Calculations with PET-MAD-S 1.6 in UPET 0.3.1 are used to find the biaxial strain in the (001) plane at which the mean nearest-neighbour distance of Si3Ge4Sn (Cm) equals 2.432 Å to within 0.001 Å. Only the settings -0.8, 0, +0.8 and +1.6 % were available for the runs.

With +0.8 % as the first setting, the result is 2.439 Å. It is known that stretching a crystal usually moves its atoms apart. With the present value too high, the next run therefore uses 0 %, which yields 2.432 Å. With this value inside the tolerance, the search is complete after two runs.